Calculations with PBEsol in VASP were made one candidate at a time to find which of 14 crystals of space group P2_1/c had a minimum direct gap of 3.91 eV, with a tolerance of 0.10 eV. The mean nearest-neighbour distance of each candidate was known from earlier calculations and is listed in the following table.

```
candidate  mean nearest-neighbour distance (Å)
Sr2ZnWO6                                2.0584
HfO2                                    2.0654
BaZrAl2O6                               1.8703
Pb2P2O7                                 1.6605
Ba2Bi2O5                                2.2117
SrBiO3                                  2.2247
SnO2                                    1.9905
Ca2ZrSnS6                               2.5860
SiTe2O6                                 1.8159
CsInTe3                                 2.9962
K2SnCl6                                 2.6083
Na2Zn2S3                                2.4308
KSb                                     3.1873
CaGa2As2                                2.5755
```

The selection was guided by earlier results for crystals of space group P2_1/c, in which the minimum direct gap was mostly smaller where the mean nearest-neighbour distance was larger.

1. The first crystal calculated was SiTe2O6. Its minimum direct gap came out at 3.66 eV.
2. The value lay below the target. The next candidate therefore had a smaller mean nearest-neighbour distance: Pb2P2O7, with 1.6605 Å, which gave 3.84 eV.

The crystal examined last was accordingly the one being looked for.